For InN (wurtzite), which biaxial strain in the (10-10) plane gives a volume per atom of 15.273 Å³ within 0.040 Å³? Calculations with r2SCAN in GPAW 26.7.0 answer this. Results can be obtained only for -4.5, -3, -1.5 and 0 %.

The first run is at 0 %. It gives 15.555 Å³. Current result: too high. From physics, stretching a crystal usually gives it more volume. So the search moves to -1.5 %. Result: 15.298 Å³. That meets the target of 15.273 Å³ within the tolerance. No further runs are needed.